Objective: one of 11 crystals of space group P2_1 with a Young's modulus of 105 GPa, to within 3 GPa. Method: SevenNet-0 in SevenNet 0.13.0, one candidate per run. Previously calculated volumes per atom for all candidates are as follows.

| candidate | volume per atom (Å³) |
|---|---|
| FeNiSiGe | 11.9 |
| TiNbO4 | 12.1 |
| WMoO6 | 14.5 |
| HfGeO4 | 25.6 |
| Co2SiGe | 11.7 |
| MnGaFeAs | 13.3 |
| SiGeN2O | 13.2 |
| Mn2SiGe | 12.4 |
| Re2SiGe | 14.5 |
| TiGeN2O | 15.7 |
| CoPdSi2 | 12.6 |

For crystals of space group P2_1, a lower Young's modulus is mostly found together with a larger volume per atom, according to earlier results. Candidates are chosen accordingly. Starting with Mn2SiGe, the Young's modulus is 138 GPa. The next candidate, WMoO6, has a larger volume per atom of 14.5 Å³, chosen because the last result was too high. Its result is 105 GPa. The crystal therefore matches the target of 105 GPa within tolerance, after two runs.